The task is to find the share of Ge replaced by Zr that brings the density of SiGe3O8 (P2/m) to 5.44 g/cm³ within 0.03 g/cm³. I use rigid-ion Morse in LAMMPS for each run. I can only carry out calculations at 0, 33.3, 66.7 and 100 % and at no other setting.

At 66.7 % I obtain 5.27 g/cm³. Since the result is too low and a single run shows no direction, I add a run at 33.3 %. It yields 5.46 g/cm³. With this I have met the target of 5.44 g/cm³ after two runs.